Using the unnamed code with PBEsol, several runs were made to find the share of Ge replaced by Si at which Ge3N4 (I-43d) has a volume per atom of 10.463 Å³, allowing a difference of 0.080 Å³. Calculations can only be carried out at the following settings: 0, 16.7, 50, 83.3 and 100 %.

Starting at 0 %, the calculated value is 11.290 Å³. Since the first result was too high and it came from the setting at the very end of the range, the search had to move in the only direction left. This led to 16.7 %, which gave 11.002 Å³. Following a straight line through the last two points, the target should be reached at about 48 %. At 50 %, the closest setting available, the result is 10.428 Å³. This is within the tolerance of the target, so the search ends here.